To find which of 12 crystals of space group P3m1 that contain sulfur reaches a volume per atom of 20.194 Å³ within 0.500 Å³, candidates are calculated in turn with PBE+D3(BJ) in CP2K.

The mean atomic mass is already known for each candidate and is listed in the following table.

```
candidate   mean atomic mass (u)
Cu2SeS                        60
Sn2SeS3                       69
LiBS2                         20
Cu6Te2Se3S                    75
Sn2Se3S                       84
Ga4TeSeS2                     69
GaAgSeS                       72
Hg2TeS                       140
Ge2SeS3                       53
CdPbS2                        96
GaIn3Se3S                     85
Zn8Se3S5                      58
```

Among crystals of space group P3m1 that contain sulfur, a higher mean atomic mass has mostly gone together with a larger volume per atom in earlier results, and the search uses this as a guide.

The first calculation, for CdPbS2, yields a volume per atom of 30.376 Å³.

To bring the value down toward the target, we move to a lower mean atomic mass with LiBS2, whose mean atomic mass is 20 u. Its result is 14.607 Å³.

A straight line through the last two results puts the target at a mean atomic mass of about 47 u. Of the candidates left, Ge2SeS3 (53 u) comes nearest, and it gave 20.060 Å³.

That value is close enough to the target of 20.194 Å³, so this crystal is the one sought.